Our question: at what biaxial strain in its plane does the mean nearest-neighbour distance of W2MoS6 (single layer) reach 2.4135 Å, within 0.0006 Å? We answer it with GFN1-xTB calculations in tblite. Our choice is limited to -1, -0.5, 0, +0.5 and +1 %. Any other setting is outside what we can compute.

We start at 0 %. The result is 2.4197 Å. So far the value is too high. Since stretching a crystal usually moves its atoms apart, the search moves to -0.5 %. That run gives 2.4166 Å. A linear estimate gives about -1.00 %. We pick -1 %, the closest available setting. The run gives 2.4135 Å. This is close enough to the target of 2.4135 Å. We stop here.

All runs are collected in the following table. They appear in the order in which they were done.

```
strain (%)  mean nearest-neighbour distance (Å)
0                                        2.4197
-0.5                                     2.4166
-1                                       2.4135
```